The question addressed here is what biaxial strain in the (100) plane gives WMoS4 (C2/m) a volume per atom of 17.70 Å³, allowing a deviation of 0.03 Å³. It is answered by calculations with MACE-MPA-0+D3(BJ) in MACE. The available settings are limited to -1, -0.5, 0, +0.5 and +1 %.

A first calculation at 0 % gives a value of 17.97 Å³. So far the value is too high. It is known that stretching a crystal usually gives it more volume. The search therefore continues with −1 %, and the result is 17.70 Å³. This result is close enough to the target, within the stated tolerance, and the search ends at this point.